The band gap of SnS2 (I4/m) should come to 0.207 eV (tolerance 0.010 eV). The strain along [001] under uniaxial stress is varied, and each setting is calculated with PBEsol in VASP. The available settings are -1.5, -0.75, 0, +0.75 and +1.5 %, and no others can be run.

Beginning with 0 %, the value comes out at 0.267 eV.

Too high so far, and one run does not show which way to go. A second run at +1.5 % gives 0.164 eV.

Straight-line estimate: +0.87 %. The run at +0.75 %, nearest to it, yields 0.214 eV.

This meets the target of 0.207 eV. Search ends.